Screening crystals of space group I4mm for a target volume per atom

I looked for a volume per atom of 27.9 Å³, within 0.9 Å³, among 9 crystals of space group I4mm. Each candidate was calculated in turn, using LDA in the unnamed plane-wave code. For guidance I used the mean atomic mass, which is known for all of them:

| candidate | mean atomic mass (u) |
|---|---|
| Rb2TeBr5Cl | 81.5 |
| InBiSeO2 | 87.0 |
| KNa3Ga6 | 52.6 |
| WSnO5 | 54.6 |
| Cs2ZrI5Br | 119.0 |
| Cs2TiIBrCl4 | 73.6 |
| Cs2SnI5Br | 122.1 |
| YBiTeO2 | 91.5 |
| Al6CoCuMo | 42.3 |

For crystals of space group I4mm, earlier results show a clear trend. A higher mean atomic mass usually means a larger volume per atom. So I picked candidates with that in mind. First up was YBiTeO2. The result was 18.6 Å³. The result was below the target. So I went to a higher mean atomic mass and chose Cs2SnI5Br (122.1 u). That gave 38.8 Å³. That is too high, so I picked a crystal with a lower mean atomic mass: Cs2ZrI5Br, at 119.0 u. It gave 38.5 Å³. The search came up empty after three runs. For a target of 27.9 Å³, the results and the search rule say the mean atomic mass should lie between 91.5 u and 119.0 u. No untried candidate does. YBiTeO2 was the closest, at 18.6 Å³.